We have 9 crystals of space group P-6m2 that contain iridium. We want one with a density of states near the Fermi level of 1.22 states/eV per atom, give or take 0.03 states/eV per atom. Each candidate is calculated separately with PBEsol in GPAW. We already know the volume per atom for every candidate from earlier calculations. Here they are.

```
candidate   volume per atom (Å³)
CoIrRu2                   12.864
Co3Ir                     11.668
NiIrRu2                   12.924
Ga6AgIr                   17.192
Al2Co3Ir3                 12.662
Ir4SiGe                   13.880
NbIr6W                    14.425
Cu6RhIr                   12.164
NiPd2IrGe2                13.887
```

The volume per atom is a good guide here. For crystals of space group P-6m2 that contain iridium, earlier results show that a larger volume per atom mostly means a lower density of states near the Fermi level. We choose candidates with this in mind.

The first candidate is Ga6AgIr. Its density of states near the Fermi level comes out as 0.40 states/eV per atom.

This falls short of the target. Next we look for a smaller volume per atom. We take Ir4SiGe, whose volume per atom is 13.880 Å³. It yields 0.49 states/eV per atom.

The result is below what we want. We turn to Co3Ir, which has a smaller volume per atom of 11.668 Å³. Its calculation gives 1.23 states/eV per atom.

This crystal fits. The search is over.